Search over pressure for Y2Al5BN8 (P3m1): the band gap should come to 1.68 eV within 0.01 eV. Calculations: PBE, GPAW. Runs are limited to 0, 3, 6 and 9 GPa.

At 6 GPa the calculation gives 1.64 eV. Too low. One run does not show which way to go, so a second run is made at 3 GPa: 1.59 eV. The last two points put the target near 8.4 GPa on a straight line. Run at 9 GPa, the nearest available, gives 1.68 eV. That is near enough to 1.68 eV, so the search ends after three runs.

The table gives every run in the order it was carried out.

| pressure (GPa) | band gap (eV) |
|---|---|
| 6 | 1.64 |
| 3 | 1.59 |
| 9 | 1.68 |